### The pressure at which Li2S (antifluorite) reaches a target minimum direct gap

The question here is which pressure sets the minimum direct gap of Li2S (antifluorite) to 4.91 eV, within 0.02 eV, and we answer it with PBEsol calculations in the unnamed plane-wave code. Only the settings -2, -1, 0, 0.3, 0.7, 1.5, 3, 5, 7.5 and 10 GPa are open to calculation.

The first run, at 7.5 GPa, gives 4.87 eV. This lies below the target, and a single run does not show which way to go, so we make a second run at 10 GPa, which gives 4.91 eV. With this value inside the tolerance, no further run is needed.